**Search for a given density among crystals that contain aluminium**

Calculations with LDA in VASP 6.6.1, done one candidate at a time, are used to find which of 11 crystals that contain aluminium has a density of 4.697 g/cm³ within 0.200 g/cm³.

Below, the candidates appear with their mean atomic mass, which is known in advance.

```
candidate           mean atomic mass (u)
Sc2AlGaO6 (R3)                        28
Al3In3Sb2N4 (P3m1)                    60
Al6CuRu (P-6m2)                       41
Nb4AlRuC2 (P-3m1)                     65
Al2TeSe (R3m)                         65
Al5Pt (I4/mcm)                        55
KYAl8 (C2/m)                          34
Al4Ni3Pt (R3)                         60
Al6As5N (P3m1)                        46
MgAl2 (CdI2 type)                     26
Al8Cu3Rh (C2)                         42
```

In earlier results for crystals that contain aluminium, crystals whose mean atomic mass is higher mostly had a higher density. The search follows this rule within the family. The search opens with Al8Cu3Rh, whose density comes out as 4.910 g/cm³. With the result too high, Al6CuRu is chosen for its lower mean atomic mass of 41 u. It returns 4.560 g/cm³. Here the crystal that was looked for is found, and no further candidates are needed.